This search goes through 15 crystals of the Cu3Au type that contain tantalum one at a time, calculating the lattice parameter a with PBEsol in Quantum ESPRESSO 7.5, until one reaches 4.01 Å within 0.02 Å.

Each candidate's mean atomic mass is already on hand and is given in the table below.

| candidate | mean atomic mass (u) |
|---|---|
| TaHg3 | 196 |
| Li3Ta | 50 |
| TaCd3 | 130 |
| TaCu3 | 93 |
| TaCo3 | 89 |
| Ta3Hg | 186 |
| TaRh3 | 122 |
| Ta3Ni | 150 |
| TaAg3 | 126 |
| TaRu3 | 121 |
| Ta3Sn | 165 |
| TaIr3 | 189 |
| TaGa3 | 98 |
| TaPd3 | 125 |
| TaFe3 | 87 |

For crystals of the Cu3Au type that contain tantalum, earlier data show a larger lattice parameter a mostly accompanying a higher mean atomic mass. That trend informs which candidate comes next.

A first run on TaRh3 returns a lattice parameter a of 3.85 Å.

Too low. Moving to a higher mean atomic mass, we try Ta3Sn (165 u), which gives 4.18 Å.

A straight line through the last two results puts the target at a mean atomic mass of about 143 u. Of those left, Ta3Ni (150 u) is nearest, and it gives 4.00 Å.

This crystal meets the target of 4.01 Å, so no further candidates need checking.